### Setting the volume per atom of TaNbN2 (P-6m2) by varying the biaxial strain in the (0001) plane

The volume per atom of TaNbN2 (P-6m2) depends on the biaxial strain in the (0001) plane. Runs with PBEsol in GPAW are used to find where it comes to 10.652 Å³, within 0.030 Å³. Runs can only be done at -1.5, 0, +1.5 and +3 %. Nothing in between is available.

The search begins at 0 %, with a result of 10.418 Å³. We know that stretching a crystal usually gives it more volume. With the value so far too low, the next setting to try is +3 %. It gives 10.873 Å³. A straight line through the two latest runs crosses the target at about +1.5 %. The run at +1.5 %, nearest to this, gives 10.647 Å³. That is close enough to the target of 10.652 Å³, so the search stops here after three runs.